Calculations with PBEsol in the unnamed code determine at which thickness of a film with (010) faces the density of states near the Fermi level of Al2CuRh (C2/m) reaches 0.548 states/eV per atom within 0.002 states/eV per atom. Computations were restricted to 4.3, 5.7, 7.1 and 8.6 Å.

The calculation at 4.3 Å comes first and gives 0.740 states/eV per atom.

With the first run at an end of the range and its value too high, the remaining candidates all lie on one side. 7.1 Å comes next and yields 0.548 states/eV per atom.

This lies within tolerance, so the search stops after two runs.